The aim was a volume per atom of 7.65 Å³ for VB2 (P6/mmm), within 0.02 Å³, by varying the pressure. Calculations used PBE in SIESTA. Only 0, 5, 10 and 15 GPa are available as settings for the runs.

At 5 GPa, the result is 7.78 Å³. It is known that pressure lowers the volume per atom. The result so far was too high, so the next setting was 10 GPa. This gave 7.64 Å³. The target was 7.65 Å³, and this result is within the tolerance. The search ended after two runs.